The strain normal to the plane of ZrHf2TiO8 (Pmm2) as a function of biaxial strain in the (001) plane

At which biaxial strain in the (001) plane does ZrHf2TiO8 (Pmm2) have a strain normal to the plane of 1.5 %, within 0.3 %? Calculations with PBE in VASP provide the answer. It is worth keeping in mind that the runs are limited to a fixed set of settings, namely -2, -1, +1 and +2 %.

We start at +2 % and obtain −3.1 %. As a crystal that is stretched in a plane usually gets thinner across it, and the present value is too low, the search moves towards +1 %. With this setting we obtain −1.6 %. Drawing a straight line through the last two results, we expect the target near −1.1 %. We run the closest available setting, −1 %, and obtain 1.6 %. With 1.6 % at −1 %, the target of 1.5 % is met, and the search ends after three runs.